# Picking a crystal by mean nearest-neighbour distance from among crystals of space group R3m

Among 10 crystals of space group R3m, we are looking for one with a mean nearest-neighbour distance of 2.416 Å, within 0.010 Å. We compute the mean nearest-neighbour distance for one crystal after another, using PBE+D3(BJ) in VASP 6.6.1.

The mean atomic mass is known for each crystal on the list:

```
candidate,mean atomic mass (u)
Re2SeS3,91.3
SiPbN2,65.8
HfTeS,112.7
MgSnP2,51.2
Zn2TeSe,84.3
SiPbAs2,96.3
SiPbP2,74.3
AlSbTe3,106.3
WMoSe2S2,83.6
GaTlTeSe,120.2
```

To choose the next candidate, we lean on earlier results for crystals of space group R3m, which show that those with a higher mean atomic mass mostly have a larger mean nearest-neighbour distance.

1. The first candidate is GaTlTeSe, which gives 2.664 Å.
2. Too high. SiPbAs2, whose mean atomic mass is 96.3 u, is lower in mean atomic mass and gives 2.458 Å.
3. If we draw a straight line through the last two points, the target sits near a mean atomic mass of 91.4 u. The nearest remaining candidate is Re2SeS3, at 91.3 u, which gives 2.414 Å.

That settles it: this is the crystal we were looking for, found after three runs.